# Looking among crystals that contain tellurium for a given density

The target is a density of 4.129 g/cm³, within 0.100 g/cm³, and the candidates are 12 crystals that contain tellurium. Calculations with PET-OMAD-S in UPET 0.3.1 are run for one of them at a time.

For every candidate we already have the mean atomic mass, and the table gives it.

```
candidate    structure  mean atomic mass (u)
BaLi3GaTe4       P-43m                    82
SnBi2Te4          Fmmm                   150
MgCd4Te3Se2      I-4m2                   101
Zn5Te3Se2        I-4m2                    87
InTe              Immm                   121
Ni6SbTe2          I4mm                    81
Ge4TeSe3           R3m                    82
CdPbTe2          P-4m2                   144
MgTe          wurtzite                    76
KLaTe2            R-3m                   108
BeCd2Te2S        I-4m2                    87
Mg4Te3S             Cm                    64
```

Earlier results for crystals that contain tellurium show that those with a higher mean atomic mass mostly have a higher density, and this guides the choice. First we calculate Mg4Te3S and obtain 3.514 g/cm³. Too low. The next candidate, MgTe, has a higher mean atomic mass of 76 u and gives 3.783 g/cm³. The value falls short, so we go to BaLi3GaTe4, whose mean atomic mass of 82 u is higher. We obtain 4.182 g/cm³. The search is complete after three runs, since this crystal meets the requirement.